Target for CaS (rock salt): bulk modulus of 91.1 GPa, tolerance 3.0 GPa. The setting varied is share of S replaced by O. Calculations use PBEsol in VASP 6.6.1. The available settings are 0, 25, 75 and 100 %, and no others can be run.

First run at 0 % gives 61.6 GPa.

Run one sat at the edge of the available settings and came out too low. With one side left to search, 25 % is next. Result: 67.2 GPa.

The step went the right way but too little. At 75 % the result is 89.4 GPa.

This is within tolerance of the target, so the search ends.